**The effective electron mass of ZrHfO4 (Pc) as a function of strain along [001] under uniaxial stress**

The aim is to find, by calculation with PBEsol in GPAW 26.7.0, the strain along [001] under uniaxial stress for which the effective electron mass of ZrHfO4 (Pc) equals 1.70 mₑ within 0.02 mₑ. Calculations are available at 0, +0.75, +1.5 and +2.25 % and at no other settings.

At 0 %, the starting point, the result is 1.38 mₑ. The first run was placed at one end of the range of settings, and its result came out too low. Only settings on one side are left to try, so the search moves to +0.75 %, which gives 1.45 mₑ. The change was right in direction but too small. A run at +2.25 %, further along, yields 1.69 mₑ. Since this falls within the tolerance, the search is complete.